The goal is a mean nearest-neighbour distance of 2.197 Å for TaC (rock salt), give or take 0.001 Å. The question is what pressure gets there. We use PET-OMAD-S calculations in UPET 0.3.1 to find out. Runs were possible at a fixed set of settings only. These were 0, 2.5, 5, 7.5 and 10 GPa.

We start at 0 GPa. The result is 2.220 Å. It is known that pressure usually brings the atoms closer together. With the value too high, the search turns to 5 GPa. The result there is 2.208 Å. A linear estimate from the last two results points to about 9.6 GPa. We run the closest setting, 10 GPa, and get 2.197 Å. This is close enough to the target of 2.197 Å. The search stops after three runs.

The table below lists every run described above, in the order they were made.

| pressure (GPa) | mean nearest-neighbour distance (Å) |
|---|---|
| 0 | 2.220 |
| 5 | 2.208 |
| 10 | 2.197 |